Finding the pressure that gives Hf2TiPb3O9 (P4/mmm) a chosen lattice parameter c

At which pressure does the lattice parameter c of Hf2TiPb3O9 (P4/mmm) come to 12.1347 Å, within 0.0100 Å? This is answered with PBE in CP2K. The calculations cover only the settings 0, 4, 8 and 12 GPa.

Starting at 0 GPa, the value is 12.2257 Å. So far the value is too high. It is known that pressure usually shortens the lattice parameters. The search therefore moves to 4 GPa, which gives 12.1342 Å.

The result is close enough to the target. The search took two runs. Interpolation between the runs puts the exact value of 12.1347 Å at about 3.98 GPa.